This section determines the biaxial strain in the (001) plane at which ScAl2InO6 (P2_1/c) has a minimum direct gap of 2.01 eV, to within 0.01 eV, using PBE calculations in CP2K 2026.2. Only a fixed set of settings could be run, namely -1, -0.5, 0, +0.5 and +1 %.

My first calculation was made at 0 % and gave 1.89 eV. The value was too low. Since one run alone does not indicate the direction, a second run followed at −0.5 %, giving 1.95 eV. According to a linear estimate, the target lies at about −1.00 %. The run at −1 %, as close to this as the settings allow, gave 2.01 eV. This is within the tolerance, so the search ended there after three runs.